### Searching over biaxial strain in the (010) plane for a target strain normal to the plane in AuPdSn8 (C222)

Our question: at what biaxial strain in the (010) plane does the strain normal to the plane of AuPdSn8 (C222) reach -0.88 %, within 0.20 %? We answer it with PET-MAD-S 1.6 calculations in UPET 0.3.1. The available settings are -1.6, -0.8, +0.8 and +1.6 %. No values in between can be computed here.

We start at -0.8 %. The result is 0.93 %. So far the value is too high. Since a crystal that is stretched in a plane usually gets thinner across it, the search moves to +1.6 %. That run gives -1.76 %. A linear estimate gives about +0.81 %. We pick +0.8 %, the closest available setting. The run gives -0.86 %. That meets the tolerance. No further runs are needed.